# Search over thickness of a hydrogen-capped film with (10-10) faces for a chosen ionisation energy of SnC (wurtzite)

Search over thickness of a hydrogen-capped film with (10-10) faces for SnC (wurtzite): the ionisation energy should come to 4.49 eV within 0.01 eV. Calculations: PBEsol, VASP. Calculations can be done at 6.1, 9.2, 12.3 and 15.4 Å only.

First run at 12.3 Å: 4.44 eV. Below target. To find the direction, a second run at 15.4 Å: 4.41 eV. That went the wrong way. Trying 6.1 Å instead gives 4.61 eV. Bracketed by 6.1 Å and 12.3 Å. Next run at 9.2 Å, between them, gives 4.49 eV. This is within the tolerance, so the search ends.